Aim: to find the share of Ge replaced by Ti at which the lattice parameter a of Ge2N2O (Cmc2_1) reaches 9.967 Å, within 0.030 Å. Method: r2SCAN calculations in the unnamed plane-wave code. The protocol allows calculations at 0, 25, 50, 75 and 100 % and at no intermediate or further settings.

Run 1, at 25 %, gives 9.561 Å. This is too low. As the direction is not yet known, a second run is made at 50 %, giving 9.782 Å. Drawing a straight line through the two latest results puts the target near 71 %, so the next run is at 75 %. It gives 9.962 Å. The result agrees with the target of 9.967 Å to within the tolerance, so the search is complete after three runs.